Task: among 14 crystals of space group P-3m1, find one with a volume per atom of 22.1 Å³ (tolerance 0.8 Å³). Method: MS2, in VASP, one candidate per run. The table gives the known mean atomic mass of each candidate.

| candidate | mean atomic mass (u) |
|---|---|
| Mg3Sb2 | 63 |
| Mg2CdN2 | 38 |
| Sc2InN3 | 41 |
| Cs2PtC2 | 97 |
| Co5CuSn6 | 89 |
| FeMo2 | 83 |
| CuPd5Sn6 | 109 |
| SiGe | 50 |
| Cs2PtSi2 | 103 |
| Li2ZrN2 | 27 |
| CuAg5Sn6 | 110 |
| Rb2PtC2 | 78 |
| GeSn2Te3 | 115 |
| Li2HfN2 | 44 |

Among crystals of space group P-3m1, a higher mean atomic mass has mostly gone with a larger volume per atom in earlier results. The choice of candidate follows this trend.

First, Li2ZrN2. Result: 10.0 Å³.

Too low, so a crystal with a higher mean atomic mass is next: Mg3Sb2, with mean atomic mass 63 u. It gives 25.9 Å³.

A straight line through the last two results puts the target at a mean atomic mass of about 54 u. Nearest among those left: SiGe (50 u), which gives 21.4 Å³.

This meets the target of 22.1 Å³, so the search ends with this crystal.